## Search for a target density among crystals of two elements

Among 11 crystals of two elements, a crystal with a density within 0.50 g/cm³ of 3.26 g/cm³ is sought. Each candidate is calculated in turn with PBE+D3(BJ), using VASP 6.6.1. Each candidate's mean atomic mass is known beforehand and is given here.

```
candidate    structure  mean atomic mass (u)
PtGe              Pnma                 133.9
PtS2         CdI2 type                  86.4
InP        zinc blende                  72.9
TiPt3       Cu3Au type                 158.3
MgF2            rutile                  20.8
TaC          rock salt                  96.5
BeS        zinc blende                  20.5
GaSe          P6_3/mmc                  74.3
MoSe2              R3m                  84.6
MgTl         CsCl type                 114.3
TiB4            P6/mmm                  18.2
```

Earlier results for crystals of two elements show that those with a higher mean atomic mass mostly have a higher density. This trend guides the choice of candidates. The first candidate is MoSe2, with a density of 7.13 g/cm³. The value is too high, so we turn to InP, whose mean atomic mass is lower at 72.9 u. Its result is 4.73 g/cm³. Being above the target, this calls for a lower mean atomic mass. BeS, at 20.5 u, gives 2.44 g/cm³. This is too low, so a crystal with a higher mean atomic mass is next: MgF2, with a mean atomic mass of 20.8 u. It gives 3.13 g/cm³. This crystal meets the target of 3.26 g/cm³ within the tolerance, and the search stops.